### Identifying a crystal with a chosen density of states near the Fermi level among crystals that contain barium

This search targets a density of states near the Fermi level of 0.246 states/eV per atom, within 0.020 states/eV per atom, among 13 crystals that contain barium. Each candidate is calculated separately with revTPSS in VASP 6.6.1. The crystal structures were relaxed beforehand with PBE. Each candidate's mean atomic mass, known in advance, is given in the table.

```
candidate,structure,mean atomic mass (u)
Ba2RuSnO6,P4/mmm,59.04
BaPd2As2,C2/m,100.00
BaTaInSi2,Cmmm,97.85
BaHfInSi2,Cmmm,97.36
Ba2TiRuO6,C2/m,51.96
Ba2TaMnO6,P4/mmm,60.65
Ba2TaSnO6,P4/mmm,67.03
BaAlCdSi2,P3m1,66.58
Ba2RuPbO6,C2/m,67.89
BaHfCCl,R3m,90.82
BaAu4As2,R-3m,153.58
BaCu2PbO4,Amm2,66.95
BaHfGeCl,R3m,105.98
```

Earlier results for crystals that contain barium show that a higher mean atomic mass mostly goes with a higher density of states near the Fermi level, which guides the choice of candidates.

First, BaTaInSi2 is calculated, yielding 0.702 states/eV per atom. The value is too high. Next comes Ba2RuSnO6, with a lower mean atomic mass of 59.04 u, giving 0.258 states/eV per atom. This crystal meets the target of 0.246 states/eV per atom within the tolerance, so the search stops here.